Search over biaxial strain in the (001) plane for Sc3TaO7 (C222_1), target minimum direct gap 3.606 eV within 0.005 eV, using revTPSS in VASP. Structures were relaxed beforehand with PBE. Only -2, -1, 0, +1 and +2 % are available as settings.

Beginning at 0 %: 3.583 eV. The value is below target. One run does not show which way to go, so +1 % is tried next, giving 3.553 eV.

A straight line through the last two results points to about −0.8 %. −1 % is the nearest setting and gives 3.608 eV. This lies within tolerance. No further runs are needed.

The table lists each run in sequence.

\begin{tabular}{lr}
\hline
strain (\%) & minimum direct gap (eV) \\
\hline
0 & 3.583 \\
1 & 3.553 \\
-1 & 3.608 \\
\hline
\end{tabular}